This section searches for the share of In replaced by Al that gives In6S7 (P2_1/m) a mean nearest-neighbour distance of 2.415 Å, within 0.002 Å, using PBEsol in the unnamed code. Calculations are available only at the following settings: 0, 25, 50, 75 and 100 %.

A first run at 75 % yields 2.411 Å. The value is too low. With only one run we cannot tell the direction, so we try 50 % next and get 2.421 Å. At this point the search has run out of settings to try. The results for 50 % and 75 %, which sit next to each other, lie on either side of 2.415 Å, but both fall outside the tolerance. We report 75 % as the closest, with 2.411 Å, and note that linear interpolation would place the target near 65 %.